**Finding a target ionisation energy among films that contain indium**

The goal is an ionisation energy of 4.817 eV, within 0.100 eV. The candidates are 10 films that contain indium. We calculate them one after the other with LDA, using SIESTA. We did not relax the structures with the same method. The relaxation was done before, with PBE.

The table below shows the band gap for each candidate. These values come from earlier calculations.

```
candidate          crystal structure    film  band gap (eV)
Y2ScInN4(100)                 I4/mmm  11.9 Å           0.25
AlIn2Sb3(100)                  I-4m2   6.9 Å           0.19
GaIn5As6(010)                     Cm  19.5 Å           0.21
In4AsP2N(11-20)                  R3m   6.1 Å           0.47
AlIn2AsP2(11-20)                P3m1   8.3 Å           1.34
Sc2AlInN4(010)                  C2/m   4.8 Å           0.27
In2O3(100)                      C2/m  19.3 Å           0.66
Ga2In3AsP4(11-20)                R3m   6.2 Å           0.58
In2Ge2O7(110)                   C2/m  15.9 Å           1.22
Al2InSb3(11-20)                 P3m1   4.5 Å           1.37
```

Which candidate comes next? For films that contain indium, earlier results help. A larger band gap there mostly means a higher ionisation energy.

For In2Ge2O7(110), the first candidate, the ionisation energy is 7.542 eV.

The result is too high. Next comes a crystal with a smaller band gap. We take AlIn2Sb3(100) (0.19 eV) and get 4.763 eV.

This is the crystal we were looking for.